This search looks for a maximum zone-centre phonon frequency without LO shift of 189.4 cm⁻¹, within 20.0 cm⁻¹, among 13 crystals of space group Cmmm. Each candidate is calculated in turn, using PET-OMat-S in UPET. Each candidate's mean atomic mass is already known. It is listed below.

| candidate | mean atomic mass (u) |
|---|---|
| AlMo2B2 | 48.1 |
| Y2MgNiAu | 91.6 |
| MgCoF4 | 26.5 |
| Zr2GaInN4 | 52.9 |
| NbTeO | 78.8 |
| TaAg | 144.4 |
| NbRuO4 | 43.0 |
| Ti3MoN4 | 36.9 |
| CaMgAl8Co2 | 33.2 |
| GdGa2Fe | 88.1 |
| Fe2CoNi | 57.3 |
| MoS2O9 | 25.3 |
| AgMo | 101.9 |

Earlier results for crystals of space group Cmmm show that those with a higher mean atomic mass mostly have a lower maximum zone-centre phonon frequency without LO shift. This guides the choice. Candidate 1 is TaAg, with a result of 158.6 cm⁻¹. Too low. We pick a candidate with a lower mean atomic mass, AgMo (101.9 u). The result is 198.0 cm⁻¹. The search is complete. This is the crystal it was looking for.